### Biaxial strain in the (11-20) plane needed for a given density in Mg5HgSe2S4 (P3m1)

The aim is to find the biaxial strain in the (11-20) plane at which Mg5HgSe2S4 (P3m1) has a density of 3.558 g/cm³, within 0.007 g/cm³. Method: r2SCAN in VASP. Calculations can be done at -4.5, -3, -1.5 and 0 % and at no other setting.

Starting at 0 % gives 3.461 g/cm³. The value so far is too low. Since stretching a crystal usually lowers its density, the next setting is -1.5 %. It gives 3.509 g/cm³. The last two results, joined by a straight line, hit the target at about -3.0 %. A run at -3 %, the nearest setting, gives 3.554 g/cm³. The target is met at -3 %, with 3.554 g/cm³.